Determination of the biaxial strain in the (001) plane that yields a prescribed volume per atom in MgPb2SeS2 (Immm)

The aim is a volume per atom of 25.17 Å³ for MgPb2SeS2 (Immm), with a tolerance of 0.06 Å³. The required biaxial strain in the (001) plane is located by a series of revPBE calculations in GPAW. The settings considered here are restricted to -3.6, -2.4, -1.2 and 0 %.

Starting at 0 %, the calculation gives 25.54 Å³. It is known that stretching a crystal usually gives it more volume. With the current value too high, the calculation was therefore repeated at −1.2 %, which yielded 25.14 Å³. The result is therefore sufficiently close to the target of 25.17 Å³, and no further runs were needed.